# Crystals of three elements: locating a crystal with a chosen minimum direct gap

We search 10 crystals of three elements for a minimum direct gap of 6.05 eV. The tolerance is 0.07 eV. Candidates are calculated one after the other with PBE+D2 in Quantum ESPRESSO 7.5. The crystal structures were relaxed with PBE+D3(BJ) beforehand.

Below, each candidate appears with its known mean atomic mass.

```json
[
  {"candidate": "MgSn3O4", "structure": "Pmm2", "mean atomic mass (u)": 56},
  {"candidate": "GaInO2", "structure": "R3m", "mean atomic mass (u)": 54},
  {"candidate": "Al4Se3S", "structure": "P3m1", "mean atomic mass (u)": 47},
  {"candidate": "ZrIN", "structure": "Pmmn", "mean atomic mass (u)": 77},
  {"candidate": "In2SeS", "structure": "P-3m1", "mean atomic mass (u)": 85},
  {"candidate": "AlClO", "structure": "Pmmn", "mean atomic mass (u)": 26},
  {"candidate": "Ge2CO2", "structure": "I-4m2", "mean atomic mass (u)": 38},
  {"candidate": "In2SeS", "structure": "P6_3mc", "mean atomic mass (u)": 85},
  {"candidate": "MgIn2Se4", "structure": "R-3m", "mean atomic mass (u)": 81},
  {"candidate": "Ga4Se3S", "structure": "P3m1", "mean atomic mass (u)": 68}
]
```

Among crystals of three elements, those with a higher mean atomic mass mostly have a smaller minimum direct gap, according to earlier results. The search uses this trend.

The first candidate is MgIn2Se4. Its minimum direct gap comes out at 0.42 eV. Below the target, the search moves to a lower mean atomic mass and takes AlClO (26 u). This gives 6.01 eV. It meets the target within the tolerance. The search ends after two runs.